Sought here is the biaxial strain in the (0001) plane that gives SiC (wurtzite) a density of 3.13 g/cm³ within 0.01 g/cm³. The values come from Tersoff in LAMMPS. Sampling is restricted to -0.8, 0, +0.8 and +1.6 %, with nothing in between.

Starting at +0.8 % yields 3.17 g/cm³.

Next is +1.6 %, chosen because stretching a crystal usually lowers its density and the value so far is too high. It gives 3.13 g/cm³. This falls within the tolerance, so the search for 3.13 g/cm³ ends with two runs.